The aim is to find, among 14 crystals of space group I-4m2, a crystal whose effective electron mass is 0.237 mₑ within 0.020 mₑ. Each candidate is calculated in turn with LDA in SIESTA. Previous calculations give the band gap of all candidates. They are shown in the following table.

| candidate | band gap (eV) |
|---|---|
| Al2CuAsS2 | 1.007 |
| Mg5TeSe4 | 1.925 |
| Al2CuAsSe2 | 0.805 |
| Al2GaN3 | 3.213 |
| CO2 | 7.489 |
| ScPbSe2I | 0.768 |
| AlGa2As2P | 1.404 |
| Mg2CdHg2Se5 | 0.503 |
| Ga2In3P5 | 0.969 |
| AlB2PN2 | 0.890 |
| ScGeSe2I | 0.785 |
| YGa2N3 | 1.169 |
| Hf2SiSnO8 | 3.443 |
| ScSnSe2I | 0.517 |

Among crystals of space group I-4m2, a larger band gap mostly goes with a larger effective electron mass. This is known from earlier results. We use it to choose the next candidate.

For Al2CuAsS2, the first candidate, the effective electron mass is 0.297 mₑ. This result is too high, so the next candidate should have a smaller band gap. It is ScSnSe2I, with a band gap of 0.517 eV, and gives 0.177 mₑ. Drawing a straight line through the last two results gives a band gap near 0.762 eV. ScPbSe2I, with a band gap of 0.768 eV, is the nearest candidate left and yields 0.229 mₑ. This crystal is the one that was sought. Its value matches the target of 0.237 mₑ within the tolerance.